Our target is a formation energy of −0.651 eV/atom, within 0.050 eV/atom, among 11 crystals that contain tin. The formation energy is calculated one crystal at a time with rVV10 in the unnamed plane-wave code.

We start from known values. Earlier calculations give the following mean nearest-neighbour distances:

```
candidate,structure,mean nearest-neighbour distance (Å)
Mg2ZnSn5O8,Pmm2,2.094
Mg3Sn5O8,P4mm,2.091
MgZn2Sn5O8,Pmm2,2.100
Sn4TeS7,P3m1,2.659
Zn3Sn5O8,P4mm,2.106
VSnS4,P-3m1,2.508
Zr2Sn2SeS7,P3m1,2.620
ZrSn3Se8,P2/m,2.757
Hf2Sn2SeS7,P3m1,2.609
Ti2Sn2SeS7,P3m1,2.549
Si3Ge2Sn3C4,P3m1,2.095
```

Among crystals that contain tin, a larger mean nearest-neighbour distance mostly goes with a higher formation energy, according to earlier results. That helps us pick the next candidate.

First up is Mg2ZnSn5O8, with a formation energy of −1.636 eV/atom. Below the target, so we choose VSnS4, whose mean nearest-neighbour distance of 2.508 Å is larger, and obtain −0.657 eV/atom. So this is the crystal we wanted, and the search ends here.